## Finding the share of B replaced by Al that gives BN (zinc blende) a target mean nearest-neighbour distance

At which share of B replaced by Al does the mean nearest-neighbour distance of BN (zinc blende) reach 1.92 Å, within 0.02 Å? Calculations with PBE in ABINIT 10.8.3 answer this. Calculations are available only at the following settings: 0, 25, 50, 75 and 100 %.

We start at 50 % and obtain 1.70 Å.

This is too low, and one run does not show which way to go. A second run at 0 % gives 1.57 Å.

The direction was wrong. Going to the other side, to 75 %, gives 1.75 Å.

Moving further in the same direction, to 100 %, gives 1.91 Å.

This meets the target: at 100 % the value is 1.91 Å, after four runs.